Notes on biaxial strain in the (110) plane and the target density of SiGe2 (I-4m2)

The density of SiGe2 (I-4m2) should come to 4.18 g/cm³ (tolerance 0.01 g/cm³). The biaxial strain in the (110) plane is varied, and each setting is calculated with rev-vdW-DF2 in CP2K 2026.2. We can set up runs at -2, -1, 0, +1 and +2 % and at no other setting.

The first setting tried is 0 %, which gives 4.23 g/cm³. So far the value is too high. Known from physics: stretching a crystal usually lowers its density. Next run uses +2 % and gives 4.13 g/cm³. The last two runs, joined by a straight line, put the target near +1.0 %. Next is +1 %, the nearest available, with 4.18 g/cm³. Close enough to 4.18 g/cm³. Stopped after three runs.